# Exercise: screening crystals that contain gallium by formation energy

Problem: among 12 crystals that contain gallium, find one with a formation energy within 0.080 eV/atom of -2.282 eV/atom. Method: WC, in SIESTA 5.4.2, calculating one candidate after another. For each candidate, the volume per atom is available from earlier calculations, as listed here.

\begin{tabular}{lrr}
\hline
candidate & structure & volume per atom (Å³) \\
\hline
KNaGa2O4 & P1 & 11.485 \\
AlGa3O6 & Cm & 10.352 \\
GaAs & zinc blende & 23.218 \\
GaBi3O6 & R3 & 14.733 \\
AlGa2SbAs2 & P3m1 & 25.350 \\
Al2GaAsP2 & P3m1 & 21.510 \\
AlGaIn2Te3Se & Immm & 26.558 \\
AlGa3P2N2 & Cm & 15.772 \\
ScGa2BiO6 & R3 & 11.512 \\
Ga5Sb2As3 & Imm2 & 25.387 \\
Ga5InSb3As2P & Cm & 26.461 \\
Al2Ga3InP6 & P3m1 & 21.481 \\
\hline
\end{tabular}

Among crystals that contain gallium, a larger volume per atom mostly goes with a higher formation energy, according to earlier results. This helps us choose the next candidate. A calculation for Ga5InSb3As2P comes first and yields -0.184 eV/atom. Since the value is too high, we look for a smaller volume per atom. AlGa3O6, at 10.352 Å³, gives -2.297 eV/atom. This is the crystal we were looking for, so the search ends after two runs.